Among 12 crystals of space group Imm2 that contain carbon, we look for a density of states near the Fermi level of 0.840 states/eV per atom within 0.010 states/eV per atom, running PBE calculations in Quantum ESPRESSO 7.5 for one candidate at a time.

The following table collects the volume per atom of the candidates from earlier calculations.

```
candidate   volume per atom (Å³)
Zr2HfCN2                  12.296
Si4GeSnC4                 13.090
Hf2MoCN2                  11.514
HfTa2V2C5                 10.692
MoSi2C3                   11.332
GeSn3C2                   21.637
Si5Ge2C3                  13.638
Hf2Ti3C2N3                10.815
ZrHf2CN2                  12.172
ZrHf4C2N3                 12.157
SiGe8C                    20.880
TaNbC2                    11.610
```

The choice follows a trend from earlier results for crystals of space group Imm2 that contain carbon: where the volume per atom is larger, the density of states near the Fermi level is mostly lower. The search begins with GeSn3C2. Its density of states near the Fermi level is 0.304 states/eV per atom. Too low. We therefore turn to TaNbC2, whose volume per atom is smaller at 11.610 Å³, and obtain 0.838 states/eV per atom. With this result the crystal matches 0.840 states/eV per atom, and the search stops after two runs.